The search covers 15 crystals that contain aluminium, and ends when a candidate with a Debye temperature of 622 K, within 20 K, is found. Each MACE-MPA-0 calculation is done in MACE 0.3.16. Previously calculated values of the mean nearest-neighbour distance are as follows for each candidate.

```
candidate    structure  mean nearest-neighbour distance (Å)
AlCu3Ag3Sn          Pm                                2.674
Sc3AlN4           R-3m                                2.189
TiAlCuRh          P4mm                                2.591
Al2Ga4As3P3         P1                                2.407
ScAl2CNO          R-3m                                1.973
LuScAlInO6          R3                                2.013
AlGa5N6             Cm                                1.943
Y2Sc2AlInN6       P2/m                                2.270
AlIn3SbAsP2         Cm                                2.529
Al3Ga2InP6        P31m                                2.399
TiAl3N4             Pm                                1.915
ZnAlGaSe4          I-4                                2.444
TiAlBi2O6           R3                                2.033
MnAl2Re3          Amm2                                2.567
Al2TeO6       P4_2/mnm                                1.914
```

For crystals that contain aluminium, previous results suggest that the Debye temperature is mostly lower when the mean nearest-neighbour distance is larger, and the candidates are chosen with this in mind. Starting with TiAl3N4, the result is 731 K. Since this lies above the target, the next candidate is TiAlBi2O6, with a larger mean nearest-neighbour distance of 2.033 Å. It gives 334 K. On a linear estimate, the target corresponds to a mean nearest-neighbour distance near 1.947 Å. Among the remaining crystals AlGa5N6 is closest, at 1.943 Å, and its result is 629 K. This is the crystal that matches 622 K, so the search finishes here.